Using UPET with PET-MAD-S 1.6, we calculate the bulk modulus of 14 crystals of space group Cmmm one at a time, until one reaches 112.78 GPa within 7.00 GPa.

The table below lists the volume per atom for each candidate, as known from earlier calculations.

```
candidate  volume per atom (Å³)
W4C3                      11.12
Nb2V2CN3                   9.96
Sc2InF9                   16.83
NbW5                      16.27
W3S7O2                    24.26
Zr2NbRuN4                 11.19
Al7Ir                     14.86
TaNb3C4                   11.29
ZrSiO4                    10.27
TaNb                      18.24
NbW                       16.92
MoTe2O9                   14.65
ZrTi2NbN4                 10.59
Zr2TiNbN4                 11.22
```

For crystals of space group Cmmm, earlier results mostly pair a larger volume per atom with a lower bulk modulus. Candidates are picked with this in mind.

1. First up is ZrSiO4: 250.98 GPa.
2. Above target, so we choose a larger volume per atom. TaNb (18.24 Å³) gives 117.48 GPa.

This crystal is the one sought, so the search ends after two runs.